### Sc3GeC2 (P6_3/mmc): density as a function of biaxial strain in the (11-20) plane

Calculations with r2SCAN, performed in the unnamed code, were used to establish at which biaxial strain in the (11-20) plane the density of Sc3GeC2 (P6_3/mmc) came to 4.185 g/cm³ within a tolerance of 0.005 g/cm³. The calculations were restricted to -2.25, -1.5, -0.75 and 0 %, and no other settings were available.

Starting at 0 %, the calculation gave a value of 4.121 g/cm³. The current value was too low, and because stretching a crystal usually lowers its density, the search turned to the side this implied. At -0.75 % the result was 4.151 g/cm³. From a linear estimate based on the last two runs, the target was expected at about -1.60 %. The next run, at -1.5 %, gave 4.185 g/cm³. As this was within the tolerance, the search stopped at that point.